This search goes through 12 crystals that contain magnesium to find a Debye temperature of 647.1 K, within 20.0 K. One candidate is calculated at a time, using SevenNet-l3i5 in SevenNet.

The table below gives the mean nearest-neighbour distance of every candidate, taken from earlier calculations.

```
candidate      structure  mean nearest-neighbour distance (Å)
MgCuO2                Cm                               1.9669
MgRuN2               R3m                               1.9307
Mg4SiSnO8           P3m1                               1.8778
MgSiN2              P3m1                               1.7936
Mg3BN3            P4/mmm                               1.7697
Mg4ZnO5             R-3m                               2.1270
MgCdSn2O6             R3                               2.0946
MgZnHg2Se4         I-42m                               2.5990
MgZn2Se3            P3m1                               2.5024
Mg2Hf3O8          P6_3mc                               2.0626
CaMgGe      half-Heusler                               2.9442
Mg2GaAgS4         Pmn2_1                               2.3724
```

Earlier results for crystals that contain magnesium show that those with a larger mean nearest-neighbour distance mostly have a lower Debye temperature. This guides the choice of the next candidate.

The first candidate is Mg2GaAgS4. Its Debye temperature comes out as 283.9 K. Too low. The search moves to a smaller mean nearest-neighbour distance and takes Mg3BN3 (1.7697 Å). Its result is 642.9 K. This is the crystal the search was aiming for.